We search for the strain along [0001] under uniaxial stress that brings the maximum zone-centre phonon frequency without LO shift of YGa2 (P6/mmm) to 261.21 cm⁻¹, allowing 0.60 cm⁻¹, using MACE-MPA-0 in MACE 0.3.16. Calculations can be done at -3, -1.5, 0, +1.5 and +3 % only, which sets the resolution of the answer.

The search begins at 0 %, which gives 256.40 cm⁻¹. The result falls short of the target. To find the direction, we run at -1.5 % and obtain 253.22 cm⁻¹. Since the last step moved away from the target, we try +1.5 % on the other side. The result is 259.17 cm⁻¹. Drawing a straight line through the last two points gives about +2.5 %. The nearest setting we can use, +3 %, yields 261.62 cm⁻¹. That meets the target of 261.21 cm⁻¹ within the tolerance. The search ends after four runs.